Among 12 films that contain oxygen, I want the one whose electron affinity comes to 4.4 eV within 0.2 eV. The electron affinity is calculated with HSE06@PBE in GPAW, candidate by candidate. The geometries come from an earlier relaxation with r2SCAN. Earlier calculations give the following band gap for the candidates:

| candidate | crystal structure | film | band gap (eV) |
|---|---|---|---|
| Au2O3(010) | Fdd2 | 12.8 Å | 1.281 |
| MgO(001) | – | 8 Å, Mg at the surface | 5.162 |
| MgGeO3(001) | Pnma | 7.4 Å | 3.460 |
| GeSnO4(001) | I4_1/a | 10.7 Å | 3.020 |
| NaReO4(001) | I4_1/a | 5.8 Å | 5.413 |
| CdSeO4(100) | Pmn2_1 | 6.6 Å | 4.144 |
| LaCO(010) | C2/m | 7.9 Å | 4.482 |
| ZrO2(010) | P2_1/c | 7.8 Å | 3.555 |
| NaMoO3F(010) | P2_1/m | 3.7 Å | 5.707 |
| Li2O(111) | antifluorite | 7.9 Å | 4.291 |
| Ge2SnO6(001) | C2/c | 7.9 Å | 2.667 |
| ZrSeO(100) | P4/nmm | 3.6 Å | 2.397 |

For films that contain oxygen, earlier results suggest that the electron affinity is mostly smaller where the band gap is larger. I pick candidates on that basis. Run 1 is MgO(001), giving 1.3 eV. Too low, so next a crystal with a smaller band gap: GeSnO4(001), at 3.020 eV. It gives 6.1 eV. Drawing a straight line through the last two points, I expect the target near a band gap of 3.779 eV. I take ZrO2(010) (3.555 eV) and get 1.3 eV. Linear estimate: a band gap of about 3.209 eV. Among the remaining crystals MgGeO3(001) comes closest at 3.460 eV. It gives 4.5 eV. This is the crystal I was looking for, and the search ends after four runs.